### Looking through crystals of space group Pmm2 that contain silicon for a given bulk modulus

We look for a bulk modulus of 143 GPa, to within 2 GPa, among 11 crystals of space group Pmm2 that contain silicon, calculating the candidates one by one with PET-OMat-S in UPET.

For each candidate, the mean nearest-neighbour distance is available from previous calculations and is listed below.

```json
[
  {"candidate": "HfNbW2Si4", "mean nearest-neighbour distance (Å)": 2.5791},
  {"candidate": "PtIrSi2", "mean nearest-neighbour distance (Å)": 2.4236},
  {"candidate": "NiIrSi2", "mean nearest-neighbour distance (Å)": 2.3780},
  {"candidate": "ZrWMo2Si4", "mean nearest-neighbour distance (Å)": 2.5297},
  {"candidate": "NiPdSi2", "mean nearest-neighbour distance (Å)": 2.3841},
  {"candidate": "Zr2PdPtSiGe", "mean nearest-neighbour distance (Å)": 2.6439},
  {"candidate": "Ti2NbMoSi8", "mean nearest-neighbour distance (Å)": 2.5126},
  {"candidate": "Hf2Ti3W3Si8", "mean nearest-neighbour distance (Å)": 2.6034},
  {"candidate": "TiNbSi2", "mean nearest-neighbour distance (Å)": 2.6082},
  {"candidate": "PdIrSi2", "mean nearest-neighbour distance (Å)": 2.4604},
  {"candidate": "Si5Pb3", "mean nearest-neighbour distance (Å)": 2.5038}
]
```

Among crystals of space group Pmm2 that contain silicon, a larger mean nearest-neighbour distance has mostly gone together with a lower bulk modulus in earlier results. This helps us decide which candidate to try.

Starting with NiIrSi2, we get 201 GPa.

To bring the result down, we choose Ti2NbMoSi8, whose mean nearest-neighbour distance is larger at 2.5126 Å. The calculation gives 144 GPa.

This crystal meets the target of 143 GPa within the tolerance, which ends the search after two runs.